## Looking through single layers that contain sulfur for the right ionisation energy

Goal: find a crystal among 11 single layers that contain sulfur with an ionisation energy of 7.250 eV ± 0.100 eV. Each candidate gets its own HSE06@PBE run in GPAW 26.7.0. These runs start from structures that LDA had already relaxed. Here is the band gap for each candidate, taken from earlier calculations.

```
candidate   band gap (eV)
PtSnS4              2.091
WS2                 2.559
SnSeS               1.586
ZrS2                2.051
Sn2SeS              1.229
HfS2                2.045
PtS2                2.633
Sn8Te3Se4S          0.783
MoS2                2.389
SnS2                2.441
ZrSeS               1.395
```

Past results on single layers that contain sulfur point one way. A larger band gap usually comes with a higher ionisation energy, and that helps decide what to try.

Candidate 1 is PtSnS4, with an ionisation energy of 6.632 eV. That's too low, so next is a crystal with a larger band gap: SnS2, at 2.441 eV. It gives 7.281 eV. This crystal fits the target of 7.250 eV. The search ends here.